The question here is which biaxial strain in the (0001) plane gives WS2 (P6_3/mmc) a volume per atom of 17.757 Å³, within 0.060 Å³. It is answered by a series of PBE+D3(BJ) calculations in the unnamed code. Calculations are available only at the settings -2, -1, 0, +1 and +2 %.

The first run, at 0 %, gives 17.433 Å³.

The value so far is too low. Since stretching a crystal usually gives it more volume, the next run used +1 %, which gave 17.728 Å³. This meets the target of 17.757 Å³ within the tolerance, and the search concludes after two runs.